The mean nearest-neighbour distance of Ta3Al3C5 (P6_3/mmc) is to be brought to 2.0609 Å, within 0.0004 Å, by choosing the strain along [1-100] under uniaxial stress. Each run is a MACE-MPA-0 calculation in MACE 0.3.16. We may carry out runs at -1, -0.5, 0, +0.5 and +1 % and at no intermediate or additional settings.

Starting at 0 %, the calculation gives 2.0688 Å.
So far the result is too high, and stretching a crystal usually moves its atoms apart. This points to -0.5 %, where we obtain 2.0649 Å.
A straight line through the two latest results meets the target near -1.01 %, so the next run is at -1 %: 2.0610 Å.
This is within the tolerance of the target, so the search ends here.

The table below lists every run described above, in the order in which it was carried out.

```
strain (%)	mean nearest-neighbour distance (Å)
0	2.0688
-0.5	2.0649
-1	2.0610
```